Here is our question. Which of 10 crystals that contain gallium has a Grüneisen parameter of 0.724, within 0.020? We calculate the Grüneisen parameter for one candidate at a time, using PBEsol in VASP. The next table shows one known value per candidate. It is the Debye temperature, taken from earlier calculations.

| candidate | elastic Debye temperature (K) |
|---|---|
| GaInAsP (R3m) | 310 |
| Ga3P2N (P3m1) | 434 |
| GaN (zinc blende) | 615 |
| GaAlN2 (P4/mmm) | 890 |
| AlGa2SbP2 (I-4m2) | 362 |
| Al3GaSb4 (I-42m) | 273 |
| GaAgSe2 (I-42d) | 209 |
| GaInSb2 (P3m1) | 214 |
| Ga4AsP3 (P-4m2) | 404 |
| Al2GaAs3 (I-4m2) | 362 |

The Debye temperature is a good guide here. For crystals that contain gallium, earlier results show that a higher Debye temperature mostly means a larger Grüneisen parameter. We choose candidates with this in mind. The search starts at GaN. There the Grüneisen parameter is 0.846. The result is above what we want. We turn to Ga3P2N, which has a lower Debye temperature of 434 K. Its calculation gives 0.974. Here the rule of thumb fails. Ga3P2N moved us away from the target. The Debye temperature does not explain everything. We continue. We are too high. A crystal with a lower Debye temperature should help. Al3GaSb4 has 273 K and gives 0.482. This result is too low. So we pick a crystal with a higher Debye temperature. We choose AlGa2SbP2, whose Debye temperature is 362 K. It gives 0.637. By a straight line through the last two points, the target lies near 412 K in Debye temperature. Ga4AsP3 (404 K) is nearest and gives 0.722. Here we have found the crystal we were looking for. No more candidates need checking.